**Crystals of three elements: screening by maximum zone-centre phonon frequency without LO shift**

This section searches 14 crystals of three elements for one whose maximum zone-centre phonon frequency without LO shift is 118 cm⁻¹, within 20 cm⁻¹. Each candidate is calculated separately with PET-OMAD-S in UPET. The following table gives the known mean atomic mass of every candidate.

\begin{tabular}{lrr}
\hline
candidate & structure & mean atomic mass (u) \\
\hline
Na2AuSn & F-43m & 90 \\
Ga4AsP3 & P-4m2 & 56 \\
Zr4Si3Ge & P2/m & 65 \\
Zn4HgTe5 & R3m & 110 \\
Ta3W2C5 & I4/mmm & 97 \\
RuWN2 & R-3m & 78 \\
Ta2Al5Pt & P4/mmm & 86 \\
Si5Ge7P16 & P1 & 41 \\
AlCuRh2 & P4/mmm & 74 \\
CdSO4 & I-4 & 35 \\
TlBiI4 & Cmmm & 153 \\
CuAu2Sn3 & R-3c & 136 \\
ScGaO3 & R3c & 33 \\
Zr5Nb2N7 & C2/m & 53 \\
\hline
\end{tabular}

In selecting candidates, use was made of the observation that crystals of three elements with a higher mean atomic mass mostly have a lower maximum zone-centre phonon frequency without LO shift, according to earlier results.

For the first candidate, ScGaO3, the maximum zone-centre phonon frequency without LO shift comes out as 636 cm⁻¹. This result is too high, so a crystal with a higher mean atomic mass is taken next: Zn4HgTe5, with 110 u. It gives 196 cm⁻¹. From the last two results, a linear estimate gives a mean atomic mass of roughly 124 u. The nearest remaining candidate, CuAu2Sn3, has 136 u and gives 206 cm⁻¹. Contrary to the rule of thumb, CuAu2Sn3 gives a value further from the target. The mean atomic mass is therefore not the sole factor, and the search goes on. To lower the result, a candidate with a higher mean atomic mass is selected: TlBiI4 (153 u), giving 118 cm⁻¹. This crystal is therefore the one sought.